# Finding a given minimum direct gap among sheets that contain selenium

Among 15 sheets that contain selenium, the aim is one with a minimum direct gap of 1.51 eV, within 0.04 eV. Candidates are calculated one after another with LDA in GPAW. Earlier calculations already give the mean nearest-neighbour distance of every candidate. They are listed below.

| candidate | form | mean nearest-neighbour distance (Å) |
|---|---|---|
| ScAlSe3 | single layer | 2.43 |
| Sb2TeSe2 | turned 180°, Se over Se | 2.87 |
| Al4TeSeS2 | single layer | 2.36 |
| BiSb3Se6 | single layer | 2.78 |
| AlSe | single layer | 2.43 |
| Sn2TeSe | single layer | 2.77 |
| SnSe | single layer | 2.67 |
| SbAsTeSe2 | single layer | 2.74 |
| GeBi2Te3Se | single layer | 2.93 |
| BiAsTeSe2 | turned 180°, Te over Se | 2.80 |
| GeBi2Te2Se2 | single layer | 2.86 |
| MoSe2 | 4 layers | 2.50 |
| Pt4Te3SeS4 | single layer | 2.46 |
| Y2TeSe2 | single layer | 2.84 |
| MoTeSe | 3 layers | 2.57 |

In earlier results for sheets that contain selenium, the minimum direct gap was mostly smaller where the mean nearest-neighbour distance was larger. I took this as the guide for the search.

The first candidate is Sb2TeSe2, with a minimum direct gap of 0.38 eV.

That is too low, so the next candidate has a smaller mean nearest-neighbour distance: MoSe2, at 2.50 Å. It gives 1.54 eV.

This crystal is the one being sought, so the search ends after two runs.